Calculations with PBE+D3(BJ) in VASP are made, one candidate after another, to find which of 9 crystals of space group P3m1 that contain oxygen reaches a minimum direct gap of 1.472 eV within 0.100 eV.

Earlier calculations provide the volume per atom for every candidate. These values are given in the following table.

| candidate | volume per atom (Å³) |
|---|---|
| ScAuO2 | 15.275 |
| YAlO3 | 12.041 |
| MgZn3O4 | 12.060 |
| ScInO3 | 13.022 |
| MoSnTeO8 | 16.385 |
| MgBe3O4 | 8.073 |
| CdH2O2 | 10.629 |
| YScO3 | 12.294 |
| LiSbO2 | 14.803 |

Earlier results for crystals of space group P3m1 that contain oxygen show that those with a larger volume per atom mostly have a smaller minimum direct gap. This guides the choice of candidates.

Starting with YScO3, one obtains a minimum direct gap of 4.029 eV. A larger volume per atom is called for, as the last value was too high. For MoSnTeO8, with a volume per atom of 16.385 Å³, the calculation gives 1.536 eV. This value agrees with the target of 1.472 eV within the tolerance, so this crystal is the one sought.